Searching among crystals of two elements for a chosen cohesive energy

Among 13 crystals of two elements, the task is to identify a crystal whose cohesive energy equals 6.80 eV/atom within 0.10 eV/atom. Each candidate in turn is calculated with r2SCAN in VASP. The geometries were taken from an earlier relaxation with r2SCAN+rVV10.

The table below lists the candidates together with their mean atomic mass, which is already known.

| candidate | mean atomic mass (u) |
|---|---|
| BP (P6_3/mmc) | 21 |
| CO2 (rutile) | 15 |
| CO2 (P4_2/mnm) | 15 |
| PbO (P4/nmm) | 112 |
| PbS (P4/nmm) | 120 |
| PbS (Cmcm) | 120 |
| CdS (Cmcm) | 72 |
| CS2 (rutile) | 25 |
| BN (P-6m2) | 12 |
| BN (wurtzite) | 12 |
| SrO (P4/nmm) | 52 |
| MgC2 (rutile) | 16 |
| MgS (Cmcm) | 28 |

Earlier results for crystals of two elements indicate that a higher mean atomic mass mostly goes together with a lower cohesive energy. The choice of candidates was based on this. As a starting point, PbS (P4/nmm) is calculated, giving a cohesive energy of 3.40 eV/atom. The value falls short of the target, and the search therefore moves to a lower mean atomic mass. For BN (P-6m2), with a mean atomic mass of 12 u, the result is 6.84 eV/atom. This crystal is therefore the one that was sought, found after two runs.